We seek the share of Fe replaced by Rh at which MnFe2Si (Heusler) has a density of 7.59 g/cm³, to within 0.05 g/cm³, and determine it with PET-OMat-S calculations in UPET 0.3.1. We are restricted to the settings 0, 12.5, 50, 87.5 and 100 %, since these are the only ones for which calculations can be run.

A first calculation at 12.5 % yields 7.69 g/cm³. This is too high, and a single run does not tell us in which direction to move, so a second run is made at 0 %. It gives 7.45 g/cm³. Between the results for 0 % and 12.5 %, which are neighbours among the available settings, lies the target of 7.59 g/cm³. Neither result falls within the tolerance, so no setting satisfies the search. The nearer is 12.5 %, giving 7.69 g/cm³, and a straight line between the two results would reach the target at about 7 %.